### Transverse speed of sound among crystals of three elements

The question here is which of 15 crystals of three elements reaches a transverse speed of sound of 2.1 km/s, give or take 0.1 km/s. We calculated the transverse speed of sound one candidate at a time, using LDA in Quantum ESPRESSO.

Earlier calculations give us the mean nearest-neighbour distance of each candidate, listed in the following table.

```
candidate         structure  mean nearest-neighbour distance (Å)
ScCuSn         half-Heusler                               2.6283
SrIn2H2               P-3m1                               2.0466
Ca2PBr                 R-3m                               2.8480
PtIrSi         half-Heusler                               2.4189
BaNbO3     cubic perovskite                               2.1922
MgCdO2               P4/mmm                               2.2376
AlCuGe         half-Heusler                               2.4975
Hf3TiB8              P6/mmm                               1.9929
Ca2PCl                 R-3m                               2.8079
In3AsP2               I-4m2                               2.5412
Al2SbAs                 R3m                               2.4960
ScAlO3                  R3c                               1.8967
TiAlN2               P4/mmm                               2.0473
BaCd3F8               Pm-3m                               2.3550
Li4I3Br               Pm-3m                               2.8503
```

Among crystals of three elements, earlier results show that a lower transverse speed of sound is mostly found where the mean nearest-neighbour distance is larger. This guided our choice. For AlCuGe, our first candidate, we get a transverse speed of sound of 1.3 km/s. That falls short of the target. Moving to a smaller mean nearest-neighbour distance, we tried BaCd3F8 at 2.3550 Å, which gives 2.0 km/s. The result for BaCd3F8, 2.0 km/s, is within the tolerance, so BaCd3F8 is our answer. The search took two runs.